### Selection of a crystal with a target band gap from crystals of space group Pmm2

The aim is to identify which of 9 crystals of space group Pmm2 has a band gap of 1.881 eV within 0.200 eV. Candidates are calculated one after another with GLLB-SC in GPAW. The geometries are those obtained from an earlier relaxation with PBE. Before the search, the mean atomic mass of each candidate is already available, as shown in the following table.

```
candidate   mean atomic mass (u)
AlGaIn2As4                    78
KZr2BiO6                      53
ZnCd2TeSeS                    88
MgZn2CdTe4                    97
Nb2O5                         38
CdPbTeSe                     132
Zr3HfO8                       48
MgCd2SnO4                     54
Al5GaAs6                      55
```

For crystals of space group Pmm2, it is known from earlier results that a higher mean atomic mass is mostly accompanied by a smaller band gap. This trend is used to select the next candidate.

A first calculation is made for ZnCd2TeSeS, yielding 1.124 eV.

This result is below the target, so a crystal with a lower mean atomic mass is taken next: AlGaIn2As4, whose mean atomic mass is 78 u. It gives 0.541 eV.

The calculation of AlGaIn2As4 does not follow the rule of thumb, as the result moved away from the target. Other factors besides the mean atomic mass are thus involved, and the search continues. A lower mean atomic mass is sought in the next candidate because the last result lies below the target. This leads to MgCd2SnO4, with 54 u, which gives 1.841 eV.

This crystal is therefore accepted as the one looked for, and the search is concluded.